Using PBEsol in ABINIT, I search for the biaxial strain in the (001) plane at which the mean nearest-neighbour distance of ZnS (zinc blende) equals 2.3285 Å, within 0.0010 Å. The settings at which I am able to carry out runs are -1.5, 0, +1.5 and +3 %.

At 0 % the calculation gives 2.3188 Å. My result is too low at this point. Since stretching a crystal usually moves its atoms apart, the next setting should be +3 %. It gives 2.3380 Å. Fitting a straight line through the two latest runs, I estimate +1.5 %. At +1.5 %, the closest setting available, the value is 2.3283 Å. The run at +1.5 % gives 2.3283 Å and so meets the target. I stop here.